# Finding the share of Si replaced by Ge that gives HfSiO4 (F-43m) a chosen lattice parameter a

The question here is at which share of Si replaced by Ge the lattice parameter a of HfSiO4 (F-43m) reaches 8.4840 Å, to within 0.0100 Å. We answer it with MACE-MPA-0+D3(BJ) calculations in MACE. Only a fixed set of settings is available for the runs, namely 0, 25, 50, 75 and 100 %.

We begin at 25 % and obtain 8.2934 Å.
The value is too low so far. Since one result says nothing about the direction, we try a second setting, 50 %, and obtain 8.3553 Å.
That was a step the right way, yet too small. The next run is further on, at 75 %, and it yields 8.4184 Å.
We are closer but not there yet. Continuing in the same direction to 100 %, we find 8.4801 Å.
That is close enough to the target of 8.4840 Å, and no further runs were needed. In total the search took four runs.